Here the question is which of 8 crystals that contain boron gives a band gap of 3.599 eV. A deviation of 0.100 eV is allowed. The band gap is calculated candidate by candidate, using r2SCAN in GPAW 26.7.0. These calculations used fixed structures. They had been relaxed earlier with r2SCAN+D3(BJ).

No calculation is needed for the mean atomic mass. It is known for every candidate, as listed.

<table>
<tr><th>candidate</th><th>mean atomic mass (u)</th></tr>
<tr><td>InBN2 (Pmm2)</td><td>38.41</td></tr>
<tr><td>AlB7P8 (Pmm2)</td><td>21.90</td></tr>
<tr><td>AlB6N7 (Fmm2)</td><td>13.56</td></tr>
<tr><td>AlB3P4 (Imm2)</td><td>22.91</td></tr>
<tr><td>AlBN2 (Pmm2)</td><td>16.45</td></tr>
<tr><td>AlB3N4 (Imm2)</td><td>14.43</td></tr>
<tr><td>AlB3As4 (Imm2)</td><td>44.89</td></tr>
<tr><td>GaBN2 (Pmm2)</td><td>27.14</td></tr>
</table>

For crystals that contain boron, earlier results link two properties. When the mean atomic mass is higher, the band gap is mostly smaller. The search follows this trend.

AlB7P8 is calculated first. The result is 0.380 eV.

That is too low. So the next crystal should have a lower mean atomic mass. The choice is AlB6N7, with a mean atomic mass of 13.56 u. It gives 3.713 eV.

A linear estimate from the last two results gives a mean atomic mass of about 13.85 u. AlB3N4 is nearest among those left. Its mean atomic mass is 14.43 u, and it gives 3.538 eV.

This crystal meets the target of 3.599 eV. The search is complete.